Using r2SCAN in VASP, we calculate the density of Ba2CaWO6 (I4/m) at several values of the biaxial strain in the (110) plane until it reaches 7.05 g/cm³, within 0.02 g/cm³. Calculations are available only at -4.5, -3, -1.5 and 0 %, so the answer has to be chosen from among these settings.

At 0 %, the first run gives a value of 6.62 g/cm³. As the value we have is too low, we use the fact that stretching a crystal usually lowers its density to decide where to go next. This points to −1.5 %, for which the calculation gives 6.76 g/cm³.

A straight line through the last two runs reaches the target at about −4.6 %. The nearest available setting is −4.5 %, which gives 7.04 g/cm³. That is close enough to the target, and the search is complete after three runs.